This section shows how the biaxial strain in the (001) plane needed for a band gap of 1.833 eV in SrTi2PbO6 (P4/mmm) can be found by calculation. We accept a deviation of 0.004 eV and use PBEsol in VASP 6.6.1. The available settings are limited to 0, +0.75, +1.5 and +2.25 %, and the answer must be sought among these.

At 0 %, the calculated value is 1.881 eV.
Since the first run sat at the edge of the available settings and its value was too high, the remaining settings all lie on one side. Of these, +1.5 % is tried next and gives 1.831 eV.
This lies within the tolerance, and we stop the search at this point.
Interpolating between the calculated points, we expect exactly 1.833 eV at about +1.440 %.